Finding the share of Bi replaced by Sb at which LiInBi8Te14 (P2/m) reaches a target density

At which share of Bi replaced by Sb does the density of LiInBi8Te14 (P2/m) reach 7.018 g/cm³, within 0.050 g/cm³? We answer this with MACE-MPA-0+D3(BJ) calculations in MACE 0.3.16. Only a fixed set of settings can be used. These are 0, 12.5, 50 and 87.5 %.

At 87.5 %, the first run gives 6.638 g/cm³. The first run used the setting at one end of the range, and its result was too low. Only settings on one side remain. The next run uses 50 % and gives 7.042 g/cm³. That is within the tolerance, so the search stops here. If we interpolate between the runs, we get 7.018 g/cm³ exactly at about 52.2 %.